This search asks at which strain along [0001] under uniaxial stress Ru (hcp) reaches a uniaxial stress of 10.121 GPa, within 1.000 GPa. UPET 0.3.1 with PET-MAD-S 1.6 supplies the values. The available runs use -2, -1, +1 and +2 %, and nothing lies in between.

At -2 %, the first calculation yields -10.495 GPa. So far the value is too low. We know that more stretching needs more tensile stress. This points to +1 % as the next setting, and it yields 4.862 GPa. Drawing a straight line through the last two results, we expect the target at about +2.0 %. The closest setting we can use is +2 %, which yields 9.548 GPa. This meets the target of 10.121 GPa within the tolerance, after three runs in total.